The share of Co replaced by Rh at which the Drude plasma energy of AlCo (CsCl type) reaches 4.5 eV, within 0.1 eV, was determined by calculations with PBE in VASP 6.6.1. Only 0, 33.3, 66.7 and 100 % are available as settings for these runs.

The search was started at 0 %, where 4.0 eV was obtained. Since the first run already used an extreme setting and its value came out too low, the search could only continue in one direction. The next run was made at 33.3 %, which gave 4.2 eV. Going further in the same direction, a run at 100 % was made, giving 4.9 eV. By a linear estimate through the last two runs, about 62 % would be needed. At 66.7 %, the nearest setting available, 4.5 eV was obtained. This lies within the tolerance, and the search was stopped after four runs.